# MgZn2CdO4 (P3m1): setting the mean nearest-neighbour distance by means of the biaxial strain in the (11-20) plane

The question is at which biaxial strain in the (11-20) plane the mean nearest-neighbour distance of MgZn2CdO4 (P3m1) reaches 1.997 Å, within 0.001 Å. Calculations with PBEsol in VASP provide the answer. Only the settings -1, 0, +1 and +2 % can be examined, as the runs are restricted to these values.

The value obtained at 0 %, the starting point, is 1.991 Å. It is known that stretching a crystal usually moves its atoms apart. As the result so far was too low, the search continued with +1 %, yielding 1.997 Å. That result falls within the tolerance, which brought the search to an end.